Searching crystals that contain palladium for a chosen bulk modulus

In this example, the question is which of 11 crystals that contain palladium has a bulk modulus of 59.61 GPa, within 3.00 GPa. We calculate the bulk modulus for one candidate at a time, using PBE in the unnamed plane-wave code.

Before we start, let's look at the mean nearest-neighbour distance of each candidate, as found in earlier calculations.

| candidate | mean nearest-neighbour distance (Å) |
|---|---|
| Au3Pd (Cu3Au type) | 2.900 |
| Zn2AuPd (Heusler) | 2.706 |
| In2CuAg4Pd (Pmm2) | 2.844 |
| Ni2PdRuSi2Ge2 (Pm) | 2.374 |
| MgPd3 (Cu3Au type) | 2.807 |
| LaInPd (P-62m) | 2.981 |
| LaPdBiSb (P4/nmm) | 3.017 |
| MnPd2Sb (Pm-3m) | 2.736 |
| Cu6PdPt (Fm-3m) | 2.633 |
| Cu3Pd (Cu3Au type) | 2.630 |
| Mn2Pd (P-3m1) | 2.690 |

Since earlier results for crystals that contain palladium show that a larger mean nearest-neighbour distance mostly comes with a lower bulk modulus, the mean nearest-neighbour distance gives us a hint about where to look.

1. To start, we calculate MnPd2Sb and obtain 119.77 GPa.
2. The value lies above the target. A crystal with a larger mean nearest-neighbour distance is therefore next: LaPdBiSb, whose mean nearest-neighbour distance is 3.017 Å. It gives 59.28 GPa.

Here we have found the crystal we wanted, after two runs.